The question here is at which biaxial strain in the (001) plane the electronic permittivity of GaN (zinc blende) reaches 5.609, within 0.008. We answer it with r2SCAN calculations in the unnamed code. Only a fixed set of settings is available for runs, namely 0, +1, +2 and +3 %.

We start at 0 % and get 5.504.

The first run already used the setting at one end of the range, and the result came out too low. That leaves only the settings on one side, so the next run uses +2 %, which gives 5.609. The target of 5.609 is met within the tolerance, and the search ends here.